**Finding a crystal with a given mean nearest-neighbour distance among crystals that contain platinum**

Among 9 crystals that contain platinum, we looked for a crystal whose mean nearest-neighbour distance came to 2.597 Å, to within 0.030 Å, running PBE in VASP 6.6.1 for one candidate at a time.

The mean atomic mass of every candidate was already known and was listed as follows.

<table>
<tr><th>candidate</th><th>structure</th><th>mean atomic mass (u)</th></tr>
<tr><td>FeCo3Pt3Mo</td><td>Pmm2</td><td>114.2</td></tr>
<tr><td>MnPt3O8</td><td>C2/m</td><td>64.0</td></tr>
<tr><td>MnPtSn</td><td>half-Heusler</td><td>122.9</td></tr>
<tr><td>Mn2Fe3Ni4Pt</td><td>P4mm</td><td>70.7</td></tr>
<tr><td>TiPtSi2</td><td>P4/mmm</td><td>74.8</td></tr>
<tr><td>Al4Ni2PtRu</td><td>R-3m</td><td>65.2</td></tr>
<tr><td>CePtBi</td><td>half-Heusler</td><td>181.4</td></tr>
<tr><td>PtMoPb2H12</td><td>C2/m</td><td>44.8</td></tr>
<tr><td>Fe2PdPt</td><td>P4mm</td><td>103.3</td></tr>
</table>

We relied on a trend from earlier results for crystals that contain platinum: a higher mean atomic mass mostly came with a larger mean nearest-neighbour distance. The first candidate was CePtBi, and its mean nearest-neighbour distance came out as 2.977 Å. It was too high, so we went for a crystal with a lower mean atomic mass. That was MnPtSn, at 122.9 u, and it came out at 2.689 Å. The linear estimate from the last two results gave a mean atomic mass of about 104.2 u for the target. Nearest among the rest was Fe2PdPt, at 103.3 u, with a result of 2.616 Å. So this was the crystal we had been looking for.